**Selecting from crystals of space group P4/mmm that contain iridium a crystal with a required elastic constant C11**

Out of 11 crystals of space group P4/mmm that contain iridium, I looked for one with an elastic constant C11 of 391 GPa, within 6 GPa. Each candidate was calculated in turn using SevenNet-0 in SevenNet.

Values of the mean nearest-neighbour distance from earlier calculations are available for all the candidates and are listed in the table.

| candidate | mean nearest-neighbour distance (Å) |
|---|---|
| MnIr | 2.63 |
| Al2CuIr | 2.62 |
| Sr2IrSnO6 | 2.19 |
| TaRhIr2 | 2.74 |
| Sr2ZrIrO6 | 2.19 |
| Al2CuIrRu2 | 2.59 |
| TaCo2Ir | 2.63 |
| MnAl2Ir | 2.60 |
| Al2RhIr | 2.60 |
| Ca2IrSnO6 | 2.16 |
| Ti2Ta2NbIr5 | 2.77 |

Among crystals of space group P4/mmm that contain iridium, previous results show that the elastic constant C11 is mostly higher where the mean nearest-neighbour distance is larger, so the choice was guided by the mean nearest-neighbour distance.

For the first candidate, Sr2IrSnO6, the elastic constant C11 is 253 GPa. Since the result is too low, I moved to TaRhIr2, whose mean nearest-neighbour distance is larger at 2.74 Å, and this gives 386 GPa. This is close enough to 391 GPa to meet the tolerance, so this crystal is the one that was wanted.